# Finding the biaxial strain in the (010) plane that gives TaFePb2O6 (Pmm2) the right volume per atom

This search looks for the biaxial strain in the (010) plane that brings the volume per atom of TaFePb2O6 (Pmm2) to 13.246 Å³, to within 0.030 Å³, using PET-OMat-S in UPET. Runs are available at -2, -1, 0, +1 and +2 % and at no other settings.

A first calculation at 0 % yields 13.412 Å³. So far the result is too high. Physics offers a guide here: stretching a crystal usually gives it more volume. Following that hint, the next run uses -2 % and yields 13.085 Å³.

On a linear estimate, the target lies at about -1.0 %. The nearest setting that can be used is -1 %, and it gives 13.249 Å³. That falls inside the tolerance, which brings the search to a close.